Using PBEsol in VASP, we look for the biaxial strain in its plane that brings the work function of Ge2P2Te (single layer) to 4.91 eV, within 0.01 eV. Now, runs can be done at -2.4, -1.2, 0, +1.2 and +2.4 %, but not at any other setting.

We start at +2.4 %, which gives 5.00 eV.

The first run lay at the limit of the available settings, and its value is too high. Of the settings left, 0 % is taken next. The result is 4.96 eV.

From the last two runs, a straight line suggests about -3.0 %. So -2.4 % is next, being the nearest we have, and it comes out at 4.91 eV.

That is close enough, and with three runs made the search is finished.